Which of 11 crystals that contain mercury has a formation energy of -0.316 eV/atom, within 0.020 eV/atom? The formation energy is calculated for one candidate at a time, with PBE+D3(BJ) in SIESTA.

Below, the volume per atom of each candidate is given as found in earlier calculations.

| candidate | structure | volume per atom (Å³) |
|---|---|---|
| Hg4Te3Se | P-43m | 33.7 |
| ZnHg5S6 | Pm | 24.9 |
| CdHg4Se5 | I-4m2 | 29.6 |
| MgZnCdHgTe4 | I-4 | 33.0 |
| CdHg5S6 | Pm | 26.0 |
| ZnCdHgSe3 | P3m1 | 27.6 |
| HgPbTeSe | P3m1 | 38.2 |
| In2HgS4 | spinel | 23.5 |
| Zn5Hg3S8 | Pm | 21.4 |
| Hg6Te4SeS | C222 | 32.6 |
| Hg5PbS6 | Pm | 26.6 |

Earlier results indicate that, for crystals that contain mercury, the formation energy is mostly higher where the volume per atom is larger. The choice of candidates follows this pattern. We start with ZnHg5S6, which gives -0.434 eV/atom. Too low. A larger volume per atom should help, so Hg5PbS6 (26.6 Å³) comes next and yields -0.373 eV/atom. A linear estimate based on the last two results points to a volume per atom of about 28.2 Å³, and ZnCdHgSe3, the nearest remaining candidate at 27.6 Å³, yields -0.429 eV/atom. The result for ZnCdHgSe3 moved away from the target, against the rule of thumb, so the volume per atom does not account for everything. The search goes on. Since the value is too low, we turn to CdHg4Se5, with a larger volume per atom of 29.6 Å³. The result is -0.304 eV/atom. This crystal is the one that was looked for, and the search ends here.